### Searching crystals that contain tin for a target density

We look for a crystal among 13 crystals that contain tin whose density is 6.02 g/cm³, to within 0.20 g/cm³. Each candidate is calculated separately with rev-vdW-DF2, using CP2K.

The table below lists the mean atomic mass of each candidate, which is already known.

| candidate | structure | mean atomic mass (u) |
|---|---|---|
| Cs2CaSnBr6 | P4/mmm | 90.40 |
| ZnSnS2 | P-6m2 | 62.05 |
| Si5Ge2Sn | P3m1 | 50.55 |
| Sn8Pb2Te8SeS | Cmmm | 124.80 |
| AuSn2Pb2 | Ccc2 | 169.76 |
| InSn | Cmme | 116.76 |
| Au6SnSb | Pmm2 | 177.79 |
| Zn3SnSe4 | P4/mmm | 78.84 |
| Sn5Te4Se | I4/mmm | 118.29 |
| Ge2SnC | R3m | 69.00 |
| GeSnS2 | Pmc2_1 | 63.86 |
| TaSn | P6_3/mmc | 149.83 |
| SiSnTe | P4/nmm | 91.46 |

Previous results for crystals that contain tin suggest a rule we can use here: a higher mean atomic mass mostly comes with a higher density. We pick candidates accordingly.

We start with GeSnS2 and obtain a density of 4.50 g/cm³. We are below the target and go to a higher mean atomic mass: the calculation for Cs2CaSnBr6, with a mean atomic mass of 90.40 u, yields 3.87 g/cm³. Against expectation, the value for Cs2CaSnBr6 moved away from the target. We keep in mind that the mean atomic mass is only a rough guide and carry on. We are below the target and go to a higher mean atomic mass: the calculation for Sn5Te4Se, with a mean atomic mass of 118.29 u, yields 6.03 g/cm³. Hence this crystal is the one we set out to find, and the search ends.